Finding the biaxial strain in the (100) plane that gives SrSi (Cmcm) a set density

We want the biaxial strain in the (100) plane at which the density of SrSi (Cmcm) reaches 3.53 g/cm³, within 0.01 g/cm³. PET-OMAD-S calculations in UPET answer this. The runs exist for -1.2, 0, +1.2 and +2.4 %, and for no other settings.

We begin with 0 %. This gives 3.60 g/cm³. Physics points the way here: stretching a crystal usually lowers its density. With the value too high, we pick +2.4 %. The result is 3.48 g/cm³.

The last two runs give a linear estimate of about +1.4 %. We choose +1.2 %, the closest setting, and find 3.54 g/cm³. The result is within the tolerance, so no further run is needed.